This brief records a search among 11 crystals that contain gallium for a Debye temperature of 163.6 K (tolerance 8.0 K). Each candidate is calculated in turn with UPET 0.3.1 at the PET-MAD-S 1.6 level. Previous calculations give the following mean nearest-neighbour distances for the candidates.

```
candidate	structure	mean nearest-neighbour distance (Å)
Ga4In2As5P	Pm	2.450
Ga2In2SbAsP2	P3m1	2.496
GaP	R-3m	2.291
Ga4As3P	Amm2	2.412
Ga2In4Sb3As3	C2	2.586
Y2Sc4AlGaN8	P1	2.134
AlGa2Sb3	P3m1	2.661
AlGa5As3P3	Pm	2.395
Cs2LiGaH4F2	C2/m	2.056
NaLiGa2Te4	P-42c	2.702
Ga2In2SeS3	Pm	2.447
```

For crystals that contain gallium, previous results indicate that the Debye temperature is mostly lower where the mean nearest-neighbour distance is larger. The choice of candidates is guided accordingly.

1. The search starts with GaP, and the result is 424.2 K.
2. The result is too high, so a crystal with a larger mean nearest-neighbour distance is taken next: AlGa2Sb3, with a mean nearest-neighbour distance of 2.661 Å. It gives 250.8 K.
3. Being too high, the last result points to a larger mean nearest-neighbour distance. NaLiGa2Te4, with 2.702 Å, is calculated next and gives 159.5 K.

Since the value is sufficiently close to the target of 163.6 K, this is the crystal that was being looked for. The search required three runs.